Search over strain along [111] under uniaxial stress for a chosen volume per atom of FeCo (CsCl type)

For FeCo (CsCl type), the strain along [111] under uniaxial stress is varied until the volume per atom reaches 11.086 Å³ within 0.009 Å³. All runs use PBEsol in VASP. The workflow accepts 0, +1, +2 and +3 % as settings and no others.

Starting at 0 %, the run returns 10.965 Å³. +1 % is chosen next because the value is too low and stretching a crystal usually gives it more volume. The calculation returns 11.024 Å³. Drawing a straight line through the last two results puts the target near +2.1 %. The next run uses +2 % and gives 11.082 Å³. This value is close enough to the target, and the search stops here.